Calculations with PW91 in FLEUR MaX-R8.1 are used to find, among 14 crystals that contain caesium, one with a band gap of 2.410 eV within 0.200 eV. Each calculation treats a single candidate. Before these calculations, the structures were relaxed with PBE.

Known values of the mean atomic mass for the candidates are as follows.

```
candidate                   mean atomic mass (u)
Cs2NaLaCl6 (Fm-3m)                            64
CsPbBr3 (cubic perovskite)                   116
CsRbH2 (R-3m)                                 55
CsRbCl2 (P4/mmm)                              72
Cs2AgSbI6 (P4/mmm)                           126
Cs2CuAsI6 (Fm-3m)                            117
Cs2PbCl6 (Fm-3m)                              76
Cs2CdHgCl6 (Fm-3m)                            79
CsSnI2Cl (P4/mmm)                            108
CsAuF2 (R-3m)                                 92
CsKF2 (R-3m)                                  53
Cs2AgSbCl6 (Fm-3m)                            71
Cs2CdF4 (I4/mmm)                              65
Cs2GeCl6 (Fm-3m)                              61
```

The selection relies on a trend found earlier for crystals that contain caesium: a higher mean atomic mass mostly accompanies a smaller band gap. The search begins with Cs2CdHgCl6. Its band gap is 0.449 eV. The value lies below the target. Choosing a lower mean atomic mass, the next candidate is CsRbH2 at 55 u, giving 2.544 eV. The crystal sought has thereby been found, after two runs in total.